We want a crystal among 10 crystals that contain arsenic whose minimum direct gap is 1.4 eV to within 0.1 eV. Each candidate is calculated separately with PBE in SIESTA.

Known volumes per atom from earlier calculations, one per candidate:

| candidate | volume per atom (Å³) |
|---|---|
| Al2InAs2P (Imm2) | 24.740 |
| AlIn3As2P2 (Pm) | 26.586 |
| Al2GaAs3 (P3m1) | 24.009 |
| Al2Ga2As3P (R3m) | 23.381 |
| Al2GaIn3As3P3 (Cm) | 25.284 |
| Ga8AsP7 (Cm) | 21.564 |
| K2Be2AsP (P-6m2) | 21.704 |
| Ga3AlAs4 (Pmm2) | 24.027 |
| AlGaSbAs (R3m) | 27.149 |
| InAsTeS2 (Imm2) | 31.032 |

The choice follows a trend from earlier results for crystals that contain arsenic: where the volume per atom is larger, the minimum direct gap is mostly smaller.

We begin with Al2GaAs3. Its minimum direct gap comes out as 1.0 eV. The result lies below the target. A crystal with a smaller volume per atom comes next, Ga8AsP7 (21.564 Å³), and gives 1.4 eV. The result meets the target, so this crystal ends the search.